Calculations with MACE-MPA-0+D3(BJ) in MACE are used to find the pressure at which the lattice parameter a of ZrTiS4 (P-3m1) comes to 3.507 Å, allowing a deviation of 0.001 Å. The available settings are restricted to 0, 0.5, 1, 1.5 and 2 GPa, and no intermediate values can be computed.

The first run, at 0 GPa, gives 3.513 Å. At this stage the result is too high. It is known that pressure usually shortens the lattice parameters, and the search therefore moves to 0.5 GPa, where the value is 3.507 Å. This result agrees with the target of 3.507 Å within the tolerance, and the search ends after two runs.